The aim of this search is to find which of 10 crystals that contain sulfur has a maximum zone-centre phonon frequency without LO shift of 539.3 cm⁻¹, within 8.0 cm⁻¹. The maximum zone-centre phonon frequency without LO shift is calculated with PBE+D3 in GPAW 26.7.0 for one candidate at a time. Earlier calculations give the mean nearest-neighbour distance for each candidate, as shown in the following table.

```
candidate,structure,mean nearest-neighbour distance (Å)
Cd2SeS,P3m1,2.56
Al4Se3S,P3m1,2.43
Li2S,antifluorite,2.44
ZnCdSeS,Pmm2,2.43
GaS,P6_3/mmc,2.36
SiS2,I-42d,2.15
GeSeS,P3m1,2.49
CdZnS2,P-4m2,2.39
ZnS,wurtzite,2.33
BaS,NiAs type,3.21
```

Earlier results suggest a useful rule for crystals that contain sulfur: where the mean nearest-neighbour distance is larger, the maximum zone-centre phonon frequency without LO shift is mostly lower. The search followed this rule in choosing candidates. The first candidate is CdZnS2, and its maximum zone-centre phonon frequency without LO shift comes out as 307.7 cm⁻¹. Since the result lies below the target, the next candidate should have a smaller mean nearest-neighbour distance. This is SiS2, with 2.15 Å, and its calculation gives 535.0 cm⁻¹. The result agrees with the target of 539.3 cm⁻¹ within the tolerance, and the search among the crystals ends here.